## A wanted lattice parameter a among crystals of the CsCl type

Among 10 crystals of the CsCl type, I want one whose lattice parameter a is 2.864 Å, within 0.040 Å. I run LDA in the unnamed code, one candidate after another.

Each candidate with its known mean atomic mass:

| candidate | mean atomic mass (u) |
|---|---|
| SrTe | 107.6 |
| GaNi | 64.2 |
| RbAu | 141.2 |
| BeNi | 33.9 |
| LiHg | 103.8 |
| TlCl | 119.9 |
| PbTe | 167.4 |
| SrCd | 100.0 |
| AlNi | 42.8 |
| YIr | 140.6 |

For crystals of the CsCl type, I know from earlier results that the lattice parameter a is mostly larger when the mean atomic mass is higher. I pick candidates accordingly.

Starting with PbTe: 3.877 Å. Too high. Moving to a lower mean atomic mass, the next choice is SrCd (100.0 u), which yields 3.915 Å. Against expectation, SrCd ends up further from the target. Other things besides the mean atomic mass matter. I carry on. To bring the value down, I chose BeNi, with a lower mean atomic mass of 33.9 u, and it gave 2.555 Å. A straight line through the last two results puts the target at a mean atomic mass of about 48.9 u. Of those left, AlNi comes nearest, at 42.8 u. It gives 2.831 Å. That is the crystal sought. I needed four runs to find it.